We search 12 films with (10-10) faces for an ionisation energy of 6.92 eV, within 0.10 eV. Each candidate needs its own calculation. These use r2SCAN in VASP 6.6.1.

For each candidate, the band gap is already known from previous calculations. The table collects them.

| candidate | crystal structure | film | band gap (eV) |
|---|---|---|---|
| Al5GaN6(10-10) | P31m | 4.7 Å | 2.42 |
| Cd2SeS(10-10) | P6_3mc | 3.7 Å | 2.07 |
| GaSiO3(10-10) | P-31m | 8.1 Å | 3.76 |
| HgSe(10-10) | P3_121 | 9.8 Å | 1.51 |
| CdPbSe2(10-10) | P6_3mc | 11.0 Å | 1.69 |
| YAuO2(10-10) | P6_3/mmc | 9.2 Å | 2.90 |
| CdTe(10-10) | wurtzite | 15.8 Å | 1.55 |
| ZnTe(10-10) | P6_3mc | 3.7 Å | 2.40 |
| MgS(10-10) | P6_3mc | 6.9 Å | 3.37 |
| ThNa2F6(10-10) | P-62m | 5.2 Å | 7.06 |
| AlInCu2O4(10-10) | P-3m1 | 13.3 Å | 0.64 |
| SiSn(10-10) | P-3m1 | 3.7 Å, H-capped | 1.79 |

The choice is guided by earlier results for films with (10-10) faces. In those, the band gap and the ionisation energy mostly increase together. A larger band gap therefore points to a higher ionisation energy.

The first candidate is CdPbSe2(10-10). Its ionisation energy comes out as 5.53 eV.

The result is below the target. The next candidate should have a larger band gap. We take MgS(10-10), whose band gap is 3.37 eV. It gives 6.92 eV.

The tolerance is met. We have found the crystal we were looking for.